**Tuning the lattice parameter c of Si3Ge5 (P3m1) by pressure**

This search determines the pressure that brings the lattice parameter c of Si3Ge5 (P3m1) to 13.260 Å, within 0.006 Å. Calculations use GFN1-xTB and are performed in tblite. Runs are available only at the following settings: 0, 0.5, 1, 1.5 and 2 GPa.

Run 1, at 0 GPa: 13.275 Å. Because pressure usually shortens the lattice parameters, and the value obtained so far is too high, the search moves to 0.5 GPa. This run gives 13.247 Å. Between 0 GPa and 0.5 GPa, two neighbouring settings, the computed value passes through the target of 13.260 Å. Neither run lies within the tolerance, however. The nearest value, 13.247 Å, belongs to 0.5 GPa. A linear fit through both results reaches the target at about 0.27 GPa.